The aim is to determine the biaxial strain in its plane for which Bi2BrClO2 (single layer) attains a minimum direct gap of 3.237 eV, within a tolerance of 0.020 eV. The calculations are carried out in VASP with PBEsol. Calculations are available only at the following settings: -2, -1, 0, +1 and +2 %.

At 0 %, the initial calculation yields 3.143 eV. This is below the target. Since a single run does not show which direction to take, a second run is made at -2 %. It gives 3.352 eV.

A linear estimate based on the last two results places the target near -0.9 %. The closest setting that can be used is -1 %, and it yields 3.240 eV. With this result inside the tolerance, the search is complete after three runs.